Let's find which of 9 films that contain germanium reaches a work function of 4.65 eV, within 0.02 eV. The work function of each candidate comes from PBE in Quantum ESPRESSO, one at a time.

The table below lists the mean nearest-neighbour distance for every candidate, taken from earlier calculations.

| candidate | crystal structure | film | mean nearest-neighbour distance (Å) |
|---|---|---|---|
| SnGeSiC(11-20) | P3m1 | 5.6 Å | 2.06 |
| SrZrAl2Ge2(010) | Imm2 | 4.2 Å | 2.67 |
| CaAl2Ge2(10-11) | P-3m1 | 13.0 Å | 2.63 |
| ZrTiGe2(11-20) | R-3m | 7.6 Å | 2.59 |
| CoCuSiGe(010) | Pmn2_1 | 16.9 Å | 2.34 |
| PtGe(100) | Pnma | 11.6 Å | 2.50 |
| MnCoGe(11-20) | P6_3/mmc | 6.1 Å | 2.44 |
| Pd6SiGe2(10-10) | P-62m | 11.6 Å | 2.50 |
| Pd2SiGe(100) | Pmn2_1 | 8.7 Å | 2.45 |

We can lean on what is known for films that contain germanium. There, those with a larger mean nearest-neighbour distance have mostly shown a smaller work function, and this guides the choice.

First we calculate ZrTiGe2(11-20). The result is 4.34 eV. The result is below the target, so we pick a crystal with a smaller mean nearest-neighbour distance, namely Pd2SiGe(100) at 2.45 Å, and get 4.57 eV. If we draw a straight line through the last two points, the target sits at a mean nearest-neighbour distance near 2.40 Å. The closest remaining candidate is MnCoGe(11-20), at 2.44 Å, which gives 4.65 eV. Since the result is within the tolerance of the target value, this is the crystal we wanted.